This search determines the strain along [0001] under uniaxial stress that brings the volume per atom of Ti4TaC5 (R-3m) to 10.49 Å³ (tolerance 0.01 Å³). Each run is a PET-MAD-S 1.6 calculation in UPET 0.3.1. Runs are available only at -1.5, 0, +1.5 and +3 %.

The first run, at +3 %, gives 10.58 Å³. The last result is too high. Given that stretching a crystal usually gives it more volume, the search continues with 0 %. The result there is 10.41 Å³. From the last two runs, a straight line places the target at roughly +1.4 %, so the nearest available setting, +1.5 %, is run next and gives 10.49 Å³. This meets the target of 10.49 Å³ within the allowed deviation. No further runs are needed.

The following table gives every run in the sequence in which it was carried out.

| strain (%) | volume per atom (Å³) |
|---|---|
| 3 | 10.58 |
| 0 | 10.41 |
| 1.5 | 10.49 |